The candidates are 9 crystals of space group Cm. The goal is a Young's modulus of 137.05 GPa, within 3.00 GPa. Each candidate is calculated separately with PBEsol in the unnamed plane-wave code. Earlier calculations give the mean nearest-neighbour distance for every candidate. They are listed below.

```
candidate     mean nearest-neighbour distance (Å)
Al3InSbAs3                                   2.50
B6PN5                                        1.60
Al3Ga2InAs5P                                 2.44
In4SbP3                                      2.57
Cu2HgSiSe3S                                  2.29
AlGaIn2O6                                    1.94
Sc2TiSiO7                                    1.78
HfTiPb2N4                                    2.03
SnPI                                         2.70
```

For crystals of space group Cm, earlier results show a trend. Where the mean nearest-neighbour distance is larger, the Young's modulus is mostly lower. The choice of candidates follows this trend. The search starts with Al3InSbAs3. The result is 83.61 GPa. This result is too low. The next candidate therefore has a smaller mean nearest-neighbour distance. It is Al3Ga2InAs5P, with a mean nearest-neighbour distance of 2.44 Å. Its result is 95.90 GPa. The result lies below the target. The search moves to a smaller mean nearest-neighbour distance. The next candidate is Cu2HgSiSe3S, with 2.29 Å. It yields 70.22 GPa. Cu2HgSiSe3S breaks the expected tendency. Its result is further from the target than before. The mean nearest-neighbour distance is therefore not the only factor. Since the value is too low, the next crystal needs a smaller mean nearest-neighbour distance. AlGaIn2O6 has a mean nearest-neighbour distance of 1.94 Å. Its calculated value is 135.90 GPa. Its result matches the target of 137.05 GPa within the tolerance. This crystal is the one sought.